**Strain along [010] under uniaxial stress required for a target Fermi velocity in ZrTaGe2 (Pmm2)**

Target: a Fermi velocity of 6.4 ×10⁵ m/s for ZrTaGe2 (Pmm2), to within 0.1 ×10⁵ m/s. Variable: strain along [010] under uniaxial stress. Calculations: r2SCAN, GPAW 26.7.0. Lattice parameters and atomic positions come from an earlier relaxation with PBEsol. Calculations are available only at -2.4, -1.6, -0.8 and 0 %.

An initial calculation at -0.8 % gives 6.2 ×10⁵ m/s. Too low, and with a single point the direction is undetermined. A second run at -1.6 % yields 5.9 ×10⁵ m/s. A straight line through the last two runs reaches the target at about -0.27 %. The nearest available setting is 0 %, which gives 6.4 ×10⁵ m/s. This is within the tolerance of the target, and the search ends.